The uniaxial stress of ZrVCN (R3m) is to be brought to -3.9 GPa, within 0.4 GPa, by varying the strain along [0001] under uniaxial stress. Each run is a SevenNet-l3i5 calculation in SevenNet. The accessible settings are limited to -1, -0.5, +0.5 and +1 %.

The search starts at +0.5 %, which gives 1.8 GPa.

So far the value is too high, and more stretching needs more tensile stress. Hence the next run uses -1 %. Result: -3.7 GPa.

The target -3.9 GPa is met within the tolerance, and the search ends.